The question is at which thickness of a film with (100) faces the electron affinity of K2PtH4 (I4/mmm) reaches 2.340 eV, within 0.020 eV. Calculations with PBEsol in VASP 6.6.1 answer it. Calculations can be performed at 5.7, 8.5, 11.4 and 14.2 Å and at no other setting.

The first setting is 5.7 Å. It yields 1.796 eV. The first run used a setting at one end of the range. Its result was too low. Only settings on one side now remain. The next run uses 11.4 Å. It gives 2.408 eV. One result is above the target and one below, at 5.7 Å and 11.4 Å. The next setting, 8.5 Å, lies between them. It gives 2.353 eV. The target of 2.340 eV is met within the tolerance. The search stops here.